## Matching a wanted minimum direct gap with one of the crystals that contain silicon

Here the search runs over crystals, not settings: 11 crystals that contain silicon, each calculated in turn with PBEsol in GPAW, until one has a minimum direct gap of 2.4 eV within 0.2 eV. The crystal structures were relaxed beforehand with another method, LDA.

The mean atomic mass of every candidate is already known:

```
candidate         mean atomic mass (u)
Si5SnC6 (P3m1)                    27.6
Si2N2O (Cmc2_1)                   20.0
Ti3SiC4 (P-43m)                   27.5
SiO2 (P6_222)                     20.0
Mg2SiGeN4 (Pc)                    25.7
Si3SnO8 (C2/m)                    27.6
HfSiC2 (P3m1)                     57.6
ZrSiGe2O8 (C2/m)                  32.7
SiO2 (P4_12_12)                   20.0
SiSe2O6 (P2_1/c)                  31.3
SiGeO4 (P-6m2)                    27.5
```

Earlier results for crystals that contain silicon show that those with a higher mean atomic mass mostly have a smaller minimum direct gap. We use this to guide the choice. First comes SiO2 (P6_222): 5.8 eV. That is too high, so the next crystal should have a higher mean atomic mass: ZrSiGe2O8, with 32.7 u. It gives 2.3 eV. So this is the crystal we wanted, found after two runs.